# Picking out one of the crystals that contain tin by its effective hole mass

The search covers 10 crystals that contain tin, looking for an effective hole mass of 1.59 mₑ within 0.07 mₑ, and each candidate is calculated individually with r2SCAN in VASP. The crystal structures were relaxed beforehand with PBEsol.

The table below lists the minimum direct gap for each candidate, taken from earlier calculations.

<table>
<tr><th>candidate</th><th>minimum direct gap (eV)</th></tr>
<tr><td>HfSi2SnO8 (Pm)</td><td>3.0</td></tr>
<tr><td>Si2GeSnO8 (Pm)</td><td>3.0</td></tr>
<tr><td>SnPbBi2O6 (R32)</td><td>1.1</td></tr>
<tr><td>Si4SnC5 (P3m1)</td><td>2.8</td></tr>
<tr><td>HfTiSn2O6 (P4/mmm)</td><td>1.4</td></tr>
<tr><td>Si3Ge2Sn (Imm2)</td><td>0.5</td></tr>
<tr><td>HfSn3O8 (Pmmm)</td><td>1.6</td></tr>
<tr><td>BaTi2SnO6 (Amm2)</td><td>2.2</td></tr>
<tr><td>SiGe2SnO8 (P3m1)</td><td>3.5</td></tr>
<tr><td>KSn2BiO6 (Amm2)</td><td>2.9</td></tr>
</table>

Earlier results for crystals that contain tin show that those with a larger minimum direct gap mostly have a larger effective hole mass, which helps guide the choice of the next candidate. Starting with Si4SnC5, the calculation gives 0.59 mₑ. The result is too low, so a crystal whose minimum direct gap is larger comes next. That is SiGe2SnO8 (3.5 eV), which gives 2.70 mₑ. That is too high, so the next candidate should have a minimum direct gap that is smaller: KSn2BiO6, with 2.9 eV. It gives 1.61 mₑ. Since this meets the target value 1.59 mₑ, the search is finished.